To find which of 10 crystals of the NiAs type reaches a Fermi velocity of 10.430 ×10⁵ m/s (within 0.200 ×10⁵ m/s), I calculated candidates one after the other using HSE06 in the unnamed code. The table below collects the mean nearest-neighbour distance of the candidates from earlier calculations.

| candidate | mean nearest-neighbour distance (Å) |
|---|---|
| NbS | 2.51 |
| TiSi | 2.65 |
| HfS | 2.61 |
| CoS | 2.30 |
| NbSe | 2.62 |
| CoSn | 2.55 |
| PdSn | 2.72 |
| NiSn | 2.57 |
| PtPb | 2.80 |
| RhSn | 2.67 |

To choose, I relied on what earlier results show for crystals of the NiAs type: where the mean nearest-neighbour distance is larger, the Fermi velocity is mostly higher too.

1. The first candidate was TiSi, and its Fermi velocity came out as 6.673 ×10⁵ m/s.
2. To bring the value up, I chose PtPb, with a larger mean nearest-neighbour distance of 2.80 Å, and it gave 11.177 ×10⁵ m/s.
3. A linear estimate from the last two results gives a mean nearest-neighbour distance of about 2.78 Å. The nearest candidate still left was PdSn (2.72 Å), which gave 10.509 ×10⁵ m/s.

That puts it within the tolerance, so I stopped the search with this crystal.